The target is a maximum atomic spin moment of 2.0 μB, within 0.1 μB, and the candidates are 10 films that contain palladium. Calculations with PBEsol in GPAW are run for one of them at a time. Earlier calculations give the density of states near the Fermi level of each candidate, as listed below.

| candidate | crystal structure | film | DOS within 0.2 eV of the Fermi level (states/eV per atom) |
|---|---|---|---|
| Co2Pd3(111) | – | 11 Å, Co at the surface | 1.223 |
| MnPdGe(10-10) | P-62m | 16.3 Å | 0.418 |
| MnPd(110) | CsCl type | 17.4 Å | 0.503 |
| FePd(10-10) | NiAs type | 9.2 Å | 0.811 |
| FePdSi4(11-20) | R-3m | 3.8 Å | 0.521 |
| SrFePdGe2(100) | I-4m2 | 6.4 Å | 0.576 |
| CoPdGe(100) | P4/nmm | 3.6 Å | 1.038 |
| Fe3NiPd(001) | – | 13 Å, Pd at the surface | 0.817 |
| NiPdPt3(100) | – | 8 Å, Ni at the surface | 1.753 |
| VPd3(100) | I4/mmm | 7.6 Å | 1.012 |

In earlier results for films that contain palladium, the density of states near the Fermi level and the maximum atomic spin moment mostly move in opposite directions: a higher density of states near the Fermi level tends to come with a smaller maximum atomic spin moment. This informs which candidate we take.

For NiPdPt3(100), the first candidate, the maximum atomic spin moment is 0.8 μB. The result falls short of the target. Next comes Co2Pd3(111), with a lower density of states near the Fermi level of 1.223 states/eV per atom, and it gives 2.0 μB. So this is the crystal in question, and no further candidates need to be checked.